# Si3Sn (P3m1): reaching a target density by varying the share of Si replaced by Pb

Target: a density of 7.960 g/cm³ for Si3Sn (P3m1), within 0.200 g/cm³. The share of Si replaced by Pb is varied. Runs use LDA in VASP. Runs are available only at 0, 33.3, 66.7 and 100 %.

At 0 %, the first run gives 3.679 g/cm³. The first run used the setting at the end of the range, and its value was too low. Only settings on one side remain. The next run uses 33.3 % and gives 5.759 g/cm³. A straight line through the last two runs reaches the target at about 69 %. The nearest setting available is 66.7 %. It gives 7.125 g/cm³. A straight line through the two latest runs meets the target at about 87 %. At 100 %, the nearest setting, the run gives 8.031 g/cm³. That is close enough to 7.960 g/cm³. Search done after four runs.